# Tuning the volume per atom of TaN (P-6m2) by isotropic strain

This section records a search for the isotropic strain at which the volume per atom of TaN (P-6m2) equals 10.29 Å³ to within 0.10 Å³. All runs used PBE in the unnamed plane-wave code. Calculations are possible at -2.67, -1.81, 0 and +4.89 % only, and at no other setting.

A first calculation at 0 % gives 10.92 Å³. So far the value is too high. Since a stretched lattice has more volume per atom, I moved to -2.67 %, which gives 10.07 Å³. Drawing a straight line through the last two points puts the target at about -1.98 %. At -1.81 %, the closest available setting, the result is 10.34 Å³. I accepted this value, since it lies within the tolerance, and made no further runs.